I look among 13 crystals of space group Imm2 for one with a mean nearest-neighbour distance of 1.622 Å, within 0.030 Å. Each candidate is calculated separately with PBEsol in GPAW 26.7.0. The following table gives the known mean atomic mass of every candidate.

```json
[
  {"candidate": "In5As4P", "mean atomic mass (u)": 90.48},
  {"candidate": "BaSn2PbO6", "mean atomic mass (u)": 67.79},
  {"candidate": "LiAgB2C2", "mean atomic mass (u)": 26.74},
  {"candidate": "Al2GaBi3", "mean atomic mass (u)": 125.10},
  {"candidate": "Sc2GeTe2Se2", "mean atomic mass (u)": 82.24},
  {"candidate": "Na3PN2O6", "mean atomic mass (u)": 18.66},
  {"candidate": "BaSrTi2O6", "mean atomic mass (u)": 41.67},
  {"candidate": "Cd2HgSe2S", "mean atomic mass (u)": 102.57},
  {"candidate": "Ge2SeS3", "mean atomic mass (u)": 53.40},
  {"candidate": "MgZn2Te3", "mean atomic mass (u)": 89.64},
  {"candidate": "NbWC2", "mean atomic mass (u)": 75.19},
  {"candidate": "WSnTe2S2", "mean atomic mass (u)": 103.64},
  {"candidate": "Si5Ge", "mean atomic mass (u)": 35.51}
]
```

To pick candidates, I rely on what earlier results show for crystals of space group Imm2: those with a higher mean atomic mass mostly have a larger mean nearest-neighbour distance.

My first calculation is for LiAgB2C2, which gives 1.895 Å.

This is too high, so I take a crystal with a lower mean atomic mass next: Na3PN2O6, whose mean atomic mass is 18.66 u. It gives 1.611 Å.

This is the crystal I was after, which ends the search.